Here's the question. At what share of Te replaced by S does the maximum zone-centre vibration frequency of ZnHg2Te3 (Imm2) reach 173.7 cm⁻¹, within 7.0 cm⁻¹? We answer it with r2SCAN calculations in the unnamed code. The choices are 0, 33.3, 66.7 and 100 %. Those are the only settings we can run.

At 100 %, the result is 308.6 cm⁻¹. That's our starting point. Too high at the extreme setting. So we can drop that end and look only the other way. 66.7 % is next. The result is 294.5 cm⁻¹. We're closer, but not there yet. Keep going, to 0 %. That gives 170.6 cm⁻¹. That is inside the tolerance. We end the search after three runs. Interpolated between the runs, the setting for exactly 173.7 cm⁻¹ is about 1.7 %.